Here the question is which of 12 crystals that contain vanadium gives a maximum zone-centre phonon frequency without LO shift of 586.69 cm⁻¹. A deviation of 20.00 cm⁻¹ is allowed. The maximum zone-centre phonon frequency without LO shift is calculated candidate by candidate, using SevenNet-0 in SevenNet. For each candidate, the bulk modulus has already been calculated. The values are collected below.

| candidate | structure | bulk modulus (GPa) |
|---|---|---|
| Sm2NbVO8 | I-4 | 124.04 |
| TiVGe4 | F222 | 127.49 |
| LuVGe4 | F222 | 88.57 |
| SrVBi2 | I4/mmm | 41.72 |
| Ca2VFeO6 | P4/mmm | 145.83 |
| Zr2V2WMo | C2/m | 169.27 |
| V6CN2 | P-31m | 292.82 |
| TaVC2 | P4/mmm | 328.24 |
| VMoH | Cm | 242.09 |
| VAg3 | Cu3Au type | 107.49 |
| TaNb2VN4 | P4/mmm | 200.79 |
| ZrVCN | R3m | 238.95 |

The choice is guided by earlier results. In crystals that contain vanadium, the bulk modulus and the maximum zone-centre phonon frequency without LO shift mostly rise together. A higher bulk modulus points to a higher maximum zone-centre phonon frequency without LO shift.

The first calculation is for LuVGe4. It gives a maximum zone-centre phonon frequency without LO shift of 214.22 cm⁻¹. This lies below the target. A higher bulk modulus should help. Zr2V2WMo is taken next, with a bulk modulus of 169.27 GPa. The result is 190.17 cm⁻¹. Against the rule of thumb, Zr2V2WMo moved the result away from the target. The bulk modulus is not the only factor. The search continues. Since the result falls short of the target, I choose V6CN2, with a higher bulk modulus of 292.82 GPa. It yields 578.84 cm⁻¹. This crystal meets the target of 586.69 cm⁻¹. The search is complete.